Calculations with PET-OMAD-S in UPET are used to determine the biaxial strain in the (0001) plane at which the in-plane stress of Zr5C2N3 (R-3m) equals -14.3 GPa, within 1.0 GPa. It is assumed that runs are possible at -3, -1.5, +1.5 and +3 % and at no other settings.

The search is begun at +3 %, where 11.5 GPa is found. It is known that more stretching needs more tensile stress. With the current value too high, the setting is therefore moved to +1.5 %, and 6.2 GPa is obtained.

If the last two points are joined by a straight line, the target is met at roughly -4.3 %. At -3 %, the nearest setting that can be used, the result is -13.6 GPa. The value of -13.6 GPa at -3 % is close enough to -14.3 GPa, so no further runs are required.